The question is at which biaxial strain in the (0001) plane the volume per atom of InAs (wurtzite) comes to 27.414 Å³, within 0.070 Å³. It was answered by calculations with GFN1-xTB using tblite. Results can be obtained at -2, -1, 0, +1 and +2 %, and at no other settings.

Initially, a value of 28.115 Å³ was obtained at 0 %. Because stretching a crystal usually gives it more volume, a value that is too high indicates on which side the next setting should lie. Accordingly, −1 % was tried, with a result of 27.787 Å³. A linear estimate from the last two runs places the target near −2.1 %. The run was made at −2 %, the closest setting available, and gave 27.462 Å³. The target of 27.414 Å³ was thus met within the tolerance, and no further runs were made.